# The density of crystals of four elements: looking for a match

Which of 13 crystals of four elements has a density of 4.882 g/cm³, within 0.200 g/cm³? We calculate the density with PET-OMAD-S in UPET, one candidate at a time.

Here is the mean atomic mass of each candidate, known before the search begins.

| candidate | mean atomic mass (u) |
|---|---|
| Cs2InCuCl6 (P-3m1) | 66 |
| NaLi3H8N4 (I-4) | 7 |
| AlGaIn8As10 (Cm) | 88 |
| InBPN (P3m1) | 43 |
| GeBi2Te2Se2 (Imm2) | 129 |
| Ti2TaNbSi8 (Amm2) | 50 |
| Si2Ge2SnC (Imm2) | 55 |
| Zr3TaSi2Ge2 (Fmmm) | 82 |
| W2MoSi4Ge2 (Fmm2) | 80 |
| Y2Sc4AlN7 (Imm2) | 34 |
| YSnSbS4 (I-4m2) | 65 |
| K2InAgCl6 (Fm-3m) | 51 |
| Mg3ZnSi2O8 (R-3m) | 23 |

We can use what earlier results tell us about crystals of four elements. In these, the ones with a higher mean atomic mass mostly also have a higher density, and this steers the search.

1. Our first calculation is for K2InAgCl6, with a result of 3.153 g/cm³.
2. The result is below the target. We therefore move to a higher mean atomic mass and try W2MoSi4Ge2 (80 u), which gives 9.600 g/cm³.
3. Drawing a straight line through the last two results, we expect the target near a mean atomic mass of 59 u. The closest remaining candidate is Si2Ge2SnC, at 55 u, which gives 4.832 g/cm³.

So this crystal is the one we were searching for, and we can stop here.